## Searching crystals that contain vanadium for a target degree of spin polarisation near the Fermi level

Which of 12 crystals that contain vanadium has a degree of spin polarisation near the Fermi level of 101 %, within 4 %? The degree of spin polarisation near the Fermi level is calculated for one candidate at a time with revTPSS in VASP. All structures were taken from an earlier relaxation with PBEsol.

The following table gives the mean atomic mass, already known, for each candidate.

<table>
<tr><th>candidate</th><th>mean atomic mass (u)</th></tr>
<tr><td>Hf2Ti2VN5 (Imm2)</td><td>57.4</td></tr>
<tr><td>SrCaVO4 (I4mm)</td><td>34.7</td></tr>
<tr><td>Zr2VRu3Si3 (Amm2)</td><td>69.0</td></tr>
<tr><td>V2RuBiO6 (R3)</td><td>50.8</td></tr>
<tr><td>VO2 (P4_2/mnm)</td><td>27.6</td></tr>
<tr><td>VO2 (rutile)</td><td>27.6</td></tr>
<tr><td>VMoN2 (P4/mmm)</td><td>43.7</td></tr>
<tr><td>VNi2Pd3SiGe2 (Pm)</td><td>73.4</td></tr>
<tr><td>VPt4Si3 (Pm)</td><td>114.4</td></tr>
<tr><td>VPd3 (I4/mmm)</td><td>92.6</td></tr>
<tr><td>VNi2PtSi4 (Pm)</td><td>59.5</td></tr>
<tr><td>ZrVN2 (P4/mmm)</td><td>42.5</td></tr>
</table>

Earlier calculations on crystals that contain vanadium show mean atomic masses and degrees of spin polarisation near the Fermi level mostly moving in opposite directions: a higher mean atomic mass tends to come with a lower degree of spin polarisation near the Fermi level. The search relies on this.

The first calculation, for Hf2Ti2VN5, gives a degree of spin polarisation near the Fermi level of 13 %.

The value is too low. Moving to a lower mean atomic mass, we take VO2 (P4_2/mnm), whose mean atomic mass is 27.6 u, and obtain 99 %.

With this result, the crystal fits the target of 101 %, and no further candidates are needed. The search took two runs.